Which of 12 crystals of space group P3m1 that contain nitrogen has a transverse speed of sound of 3.16 km/s, within 0.08 km/s? To find out, I calculated the transverse speed of sound for one candidate at a time. I used PBEsol in the unnamed code.

Earlier calculations give the volume per atom for every candidate. We collect them in the following table.

| candidate | volume per atom (Å³) |
|---|---|
| AlIn3N4 | 14.2 |
| Nb3VCN3 | 10.3 |
| ZrZnN2 | 12.1 |
| TaWN | 12.6 |
| MgGeAsN | 17.9 |
| WMo7N8 | 9.8 |
| AlGa3In2N6 | 12.5 |
| Ti3TaAl2N2 | 13.1 |
| TaNb2CN2 | 10.8 |
| RuWN2 | 11.1 |
| AlGaInN3 | 12.4 |
| ZrHf2C2N | 12.1 |

The choice of candidate follows earlier results. For crystals of space group P3m1 that contain nitrogen, the transverse speed of sound mostly falls as the volume per atom rises.

The first crystal to be calculated is ZrHf2C2N. It gives 4.19 km/s. The value lies above the target. A crystal with a larger volume per atom is therefore next. This is Ti3TaAl2N2, at 13.1 Å³. The result is 4.36 km/s. For Ti3TaAl2N2, the value went further from the target. This does not fit the rule of thumb. The volume per atom alone does not decide the result. I continued the search. Since the value is too high, the search moves to a larger volume per atom. The next candidate is MgGeAsN, with 17.9 Å³. It gives 2.81 km/s. This result is too low. So the next candidate should have a smaller volume per atom. I chose AlIn3N4, with a volume per atom of 14.2 Å³. It gives 3.13 km/s. The target of 3.16 km/s is met within the tolerance. The search over crystals took four runs.